### Crystals of space group P-3m1 screened for a target maximum zone-centre phonon frequency without LO shift

Which of 13 crystals of space group P-3m1 has a maximum zone-centre phonon frequency without LO shift of 161.0 cm⁻¹, to within 20.0 cm⁻¹? Candidates are calculated one after another with r2SCAN in VASP 6.6.1.

The table below gives the known mean atomic mass for every candidate.

| candidate | mean atomic mass (u) |
|---|---|
| Sc3C2I | 47.63 |
| Sc3C2Cl | 32.39 |
| Sc3C2F | 29.65 |
| Sc2GaInO6 | 37.04 |
| Sc3C2Br | 39.80 |
| SrCd2As2 | 92.46 |
| CoNiTe2 | 93.21 |
| K2PtC2 | 59.46 |
| Zr2CN | 52.12 |
| Ge3SeS2 | 60.16 |
| Mg3As2 | 44.55 |
| GaIn2N3 | 56.90 |
| BaPb2P2 | 122.74 |

Earlier results for crystals of space group P-3m1 show that those with a higher mean atomic mass mostly have a lower maximum zone-centre phonon frequency without LO shift. This trend guides the choice of the next candidate.

1. Sc3C2F is taken as the starting candidate, and its maximum zone-centre phonon frequency without LO shift is found to be 653.7 cm⁻¹.
2. With the value too high, Ge3SeS2 is chosen next for its higher mean atomic mass of 60.16 u. The calculation returns 252.2 cm⁻¹.
3. Too high, so SrCd2As2 is tried next, with a higher mean atomic mass of 92.46 u. Its result is 165.9 cm⁻¹.

The result is within the tolerance, and the search ends with this crystal.